The aim is to find the strain along [001] under uniaxial stress at which the uniaxial stress of ZrTiO4 (Cmmm) reaches -2.428 GPa, within 0.500 GPa. This is determined by calculations with PBE in the unnamed plane-wave code. Only the settings -1.5, -0.75, +0.75 and +1.5 % can be used for the runs.

The first setting tested was +1.5 %, giving 4.818 GPa. It is known that more stretching needs more tensile stress. Because the current value is too high, +0.75 % was chosen next, and it yielded 2.462 GPa. Joining the last two results by a straight line puts the target at roughly -0.81 %. At -0.75 %, the nearest available setting, the result was -2.564 GPa. The target of -2.428 GPa is thereby met within the tolerance, and the search was stopped.

For reference, the runs described above are tabulated below in order of execution.

<table>
<tr><th>strain (%)</th><th>uniaxial stress (GPa)</th></tr>
<tr><td>1.5</td><td>4.818</td></tr>
<tr><td>0.75</td><td>2.462</td></tr>
<tr><td>-0.75</td><td>-2.564</td></tr>
</table>